**Which biaxial strain in its plane gives Bi2Te2Se (single layer) the right electron affinity**

Here we're looking for the biaxial strain in its plane that gives Bi2Te2Se (single layer) an electron affinity of 4.820 eV, within 0.020 eV. The calculations are done with PBEsol in GPAW. We can only run it at -0.8, 0, +0.8 and +1.6 %, so those are the settings to pick from.

The first run, at 0 %, gives 4.575 eV. We're under the target. To see which way things go, we try +1.6 %, and that gives 4.826 eV. This result meets the target within the tolerance, and with two runs made, we're finished. For the record, interpolation between the runs puts exactly 4.820 eV at about +1.562 %.